At which pressure does the band gap of CO2 (rutile) reach 6.36 eV, within 0.01 eV? Calculations with rVV10 in the unnamed code answer this. Runs are possible only at 0, 1, 2 and 4 GPa.

At 0 GPa, the first run gives 6.22 eV. The first run sat at an end of the range. Its value was too low. So only the settings on one side are left. We try 1 GPa next and get 6.26 eV. Draw a straight line through the last two results. It meets the target near 3.5 GPa. So the next run is at 4 GPa, which gives 6.36 eV. The value lies within the tolerance, so we stop.